The question here is at which strain along [001] under uniaxial stress the transverse strain of ZnCdSeS (Pmm2) reaches 0.241 %, within 0.050 %. Calculations with Stillinger-Weber in LAMMPS 22 Jul 2025 are used to answer it. Calculations are available only at the following settings: -1.6, -0.8, +0.8 and +1.6 %.

The first run, at +1.6 %, gives -0.522 %. The value so far is too low. Since a crystal that is stretched in one direction usually shrinks across it, the next setting to try is +0.8 %, which gives -0.269 %. A straight line through the last two runs reaches the target at about -0.81 %. The nearest available setting is -0.8 %, which gives 0.247 %. This is close enough to 0.241 % to end the search, which took three runs in total.